## Crystals that contain bismuth with a given maximum zone-centre phonon frequency without LO shift

The search seeks, among 12 crystals that contain bismuth, one with a maximum zone-centre phonon frequency without LO shift of 176 cm⁻¹ to within 20 cm⁻¹, calculating each candidate in turn with MACE-MPA-0 in MACE 0.3.16.

For each candidate the mean atomic mass is known beforehand:

\begin{tabular}{lrr}
\hline
candidate & structure & mean atomic mass (u) \\
\hline
AlInBi2 & R-3m & 140 \\
AlBiO3 & R32 & 57 \\
LiAgBi2O6 & R32 & 63 \\
ScBi & rock salt & 127 \\
B3BiO6 & C2 & 34 \\
Ti2AlBiO6 & P4/mmm & 43 \\
Al4BiSb3 & Pmm2 & 85 \\
RuPb2BiO6 & Fm-3m & 82 \\
ZnPbBi2O6 & R3 & 79 \\
LaPdBiSb & P4/nmm & 144 \\
CaReBiSb & I4/mmm & 139 \\
InCu2BiO4 & P2/m & 64 \\
\hline
\end{tabular}

The choice is guided by earlier results for crystals that contain bismuth, in which the maximum zone-centre phonon frequency without LO shift is mostly lower where the mean atomic mass is higher.

Starting with CaReBiSb, the result is 151 cm⁻¹.

Too low, so the search turns to a lower mean atomic mass, choosing ScBi (127 u), which gives 176 cm⁻¹.

The search ends here, as this crystal fulfils the requirement.